# Looking through sheets that contain antimony for a target interlayer binding energy

We look for a crystal among 11 sheets that contain antimony whose interlayer binding energy is 0.97 J/m², within 0.01 J/m². The interlayer binding energy is calculated with PBE+D3(BJ), using VASP, for one candidate after the other. The table below collects the layer spacing of the candidates, taken from earlier calculations.

```
candidate                              form  layer spacing (Å)
BiSbTe2S               parallel, Te over Sb              10.02
SbAsTeSe2              parallel, Se over As               9.77
ScSbTe3    turned 180°, Te over a deeper Te              10.20
Sb2Te2Se               parallel, Se over Sb              10.16
ScSbTe2Se              parallel, Se over Sc              10.03
BiSbTe3             turned 180°, Te over Te              11.27
BiSbSe3             turned 180°, Se over Se              10.50
NbSbC2              turned 180°, Sb over Nb               6.10
InSbTe3       parallel, Te over a deeper Te               9.80
ScSbTeSe2           turned 180°, Te over Se              10.39
GaSbSe2S                parallel, Se over S               9.88
```

In earlier results for sheets that contain antimony, the layer spacing and the interlayer binding energy mostly move in opposite directions, so a larger layer spacing points to a lower interlayer binding energy. This guides the choice.

The first candidate is BiSbTe3, with an interlayer binding energy of 0.23 J/m².

The value falls short of the target, so we go to a smaller layer spacing. For NbSbC2 (layer spacing 6.10 Å), the result is 0.97 J/m².

Since this is close enough to 0.97 J/m², we have found the crystal and stop here after two runs.